For KSbF6 (Fm-3m), the strain along [001] under uniaxial stress giving a volume per atom of 23.25 Å³, with a tolerance of 0.02 Å³, was searched for. The calculations were carried out at the PBEsol level using VASP. For this search, computations are limited to the settings 0, +0.5, +1 and +1.5 %.

At 0 %, a value of 23.15 Å³ was obtained in the first run. So far the result is too low. It is known that stretching a crystal usually gives it more volume. Accordingly, +1 % is chosen as the next setting, and 23.35 Å³ is obtained. The last two results, joined by a straight line, place the target at about +0.50 %. At +0.5 %, the nearest setting available, 23.25 Å³ was obtained. The tolerance is met, and the search is concluded with three runs in total.